The question here is what biaxial strain in the (001) plane brings the volume per atom of Ti4VCrC4 (C2/m) to 10.04 Å³, within 0.03 Å³. Runs with LDA in the unnamed plane-wave code are used to find it. The settings covered by the runs are -3.6, -2.4, -1.2 and 0 %. No other settings can be checked with this data.

At −2.4 %, the first calculation gives 10.24 Å³. At this point the value is too high. The search continues on the side given by the fact that stretching a crystal usually gives it more volume, which leads to −3.6 % and a result of 10.06 Å³. That lies close enough to the target of 10.04 Å³, so no further runs are needed.